To find which of 12 crystals that contain gallium reaches a minimum direct gap of 0.62 eV within 0.10 eV, the candidates are calculated one after another with SIESTA at the PBEsol level. Before these calculations, all structures were relaxed using r2SCAN. The mean atomic mass of every candidate is already known and is listed in the following table.

```
candidate     structure  mean atomic mass (u)
Ga8As5P3             P2                  64.1
Ga3Fe          P4_2/mnm                  66.3
ScAl2GaSb4           Cm                  82.0
AlGaAg2Se4          I-4                  78.5
SrCaNbGaO6          I-4                  38.6
ZnGa2In2CdO8         Pm                  48.2
AlGa2N3          Cmc2_1                  34.7
AlGaO3              R3c                  28.9
Sc3GaO6              R3                  30.1
Al5GaAs6          P-4m2                  54.5
GaBO3              R-3c                  25.7
Ga3B2As5            R3m                  60.5
```

Since earlier results for crystals that contain gallium show that those with a higher mean atomic mass mostly have a smaller minimum direct gap, the mean atomic mass of each candidate offered a guide to where its minimum direct gap would lie. Calculated first, AlGa2N3 has a minimum direct gap of 2.75 eV. As the result exceeds the target, the search turns to a crystal with a higher mean atomic mass, namely Ga8As5P3 (64.1 u), and obtains 1.04 eV. On a linear estimate from the two latest results, the target corresponds to a mean atomic mass of roughly 71.3 u, so Ga3Fe (66.3 u), the closest of those left, is calculated next and yields 0.65 eV. This value matches the target of 0.62 eV within the tolerance, so this crystal is the one sought.